At which pressure does the volume per atom of GaBN2 (Aem2) reach 10.634 Å³, within 0.040 Å³? This section answers the question with rev-vdW-DF2 calculations in VASP. Keep in mind that the settings are fixed in advance. Only 0, 1, 2 and 4 GPa can be used.

At 0 GPa, the first run gives a value of 10.897 Å³.
To correct a value that is too high, we use the fact that pressure lowers the volume per atom. This leads to 1 GPa, and the run gives 10.615 Å³.
This is within the tolerance, so the search ends after two runs.